**Locating the strain along [1-100] under uniaxial stress at which NaSn2As2 (R-3m) reaches a target density**

Using UPET with PET-OMAD-S, we locate the strain along [1-100] under uniaxial stress at which NaSn2As2 (R-3m) reaches a density of 5.29 g/cm³ to within 0.01 g/cm³. The available settings are limited to -1.2, 0, +1.2 and +2.4 %.

We start at 0 % and obtain 5.35 g/cm³. So far the result is too high. From physics, stretching a crystal usually lowers its density. This points to +1.2 %, and the run gives 5.32 g/cm³. A straight line through the last two runs reaches the target at about +2.4 %. The nearest available setting is +2.4 %, which gives 5.29 g/cm³. This value is within the tolerance, which ends the search.